We want the pressure at which NbSnPb2O6 (P4/mmm) has a density of 9.513 g/cm³, give or take 0.050 g/cm³. The runs below use LDA in VASP. Only the following settings are available for the runs: 0, 5, 10 and 15 GPa.

The run at 10 GPa is the starting point, and it yields 9.594 g/cm³. At this point the result is too high. The physics helps here: pressure raises the density. So 5 GPa is the sensible next step, and it returns 9.365 g/cm³. Between 5 GPa and 10 GPa the result passes through 9.513 g/cm³, yet both land outside the tolerance. There is no setting in between to try. Of the two, 10 GPa comes closer, giving 9.594 g/cm³. Interpolating linearly, the target would be reached at roughly 8.2 GPa.